Our target is a c-axis lattice thermal conductivity at 300 K of 30.47 W/(m K) for GaAlSb2 (P-4m2), with a tolerance of 0.20 W/(m K). The setting we vary is the biaxial strain in the (001) plane, and each run uses PBEsol in VASP. Calculations are available only at the following settings: 0, +0.75, +1.5 and +2.25 %.

Our first setting is 0 %. The result is 30.94 W/(m K). With the first result too high and the first setting already at the edge of the range, there is only one direction left to search. Running +0.75 % next gives 30.37 W/(m K). This meets the target: at +0.75 % the value is 30.37 W/(m K). The search took two runs.